Finding the share of As replaced by Sb that gives InAs (zinc blende) a chosen maximum zone-centre vibration frequency

The aim is to find the share of As replaced by Sb at which InAs (zinc blende) has a maximum zone-centre vibration frequency of 204 cm⁻¹, within 2 cm⁻¹. Each run is a PET-OMAD-S calculation in UPET 0.3.1. Runs can only be done at 0, 25, 50, 75 and 100 %.

The search starts at 50 %. The result is 199 cm⁻¹. The result is too low, but a single run does not show the direction. The next run, at 0 %, gives 209 cm⁻¹. A straight line through the last two runs reaches the target at about 25 %. The nearest available setting is 25 %, which gives 204 cm⁻¹. The target is met at 25 %, where the value is 204 cm⁻¹. The search needed three runs.